It is to be found which of 11 crystals that contain tin reaches an effective electron mass of 0.236 mₑ to within 0.006 mₑ. For this, PBE+D3(BJ) calculations in VASP are run on one candidate at a time. The structures used here had been relaxed beforehand with PBEsol. Earlier calculations provide the band gap of every candidate, as shown below.

| candidate | structure | band gap (eV) |
|---|---|---|
| Ge2SnN4 | Pm | 1.15 |
| Mg2SiSnN4 | I-4 | 2.16 |
| SnSiO4 | C222_1 | 3.06 |
| KLaSn2O6 | P4/mmm | 1.51 |
| Mg2GeSnO6 | Cm | 0.35 |
| BaSn2PbO6 | Amm2 | 1.15 |
| SiGe4SnN8 | Pm | 1.91 |
| SiGe2SnO8 | Imm2 | 1.77 |
| GeSnS4 | I-4 | 2.08 |
| GeSnSeS3 | P1 | 1.81 |
| GeSnSe3S | P1 | 1.40 |

For crystals that contain tin, it is known from earlier results that a larger band gap mostly goes with a larger effective electron mass. Candidates are chosen with this in mind.

1. A first calculation was made for Mg2SiSnN4, giving 0.261 mₑ.
2. That is too high, so the next candidate should have a smaller band gap: SiGe4SnN8, with a band gap of 1.91 eV. It gives 0.263 mₑ.
3. Contrary to the rule of thumb, SiGe4SnN8 gave a value further from the target, which shows that the band gap does not decide the matter alone. The search was then continued. Since the result was too high, SiGe2SnO8 was chosen next for its smaller band gap of 1.77 eV. A value of 0.254 mₑ was obtained.
4. Since the result was too high, GeSnSe3S was chosen next for its smaller band gap of 1.40 eV. A value of 0.234 mₑ was obtained.

The result matches the target, 0.236 mₑ, and this crystal is accepted. The search is completed after four runs.